The aim is to find the biaxial strain in the (100) plane at which ZnSiO3 (Imm2) has an in-plane stress of 4.34 GPa, to within 1.00 GPa. I use MACE-MPA-0 in MACE. Runs are available at -2.4, -1.2, +1.2 and +2.4 % and at no other settings.

At +2.4 %, the result is 8.45 GPa. So far the result is too high. Because more stretching needs more tensile stress, the next run used −1.2 %. It gives −5.23 GPa. Drawing a straight line through the last two results puts the target near +1.3 %. At +1.2 %, the nearest setting, I obtain 4.56 GPa. This meets the target within the tolerance, which ends the search after three runs.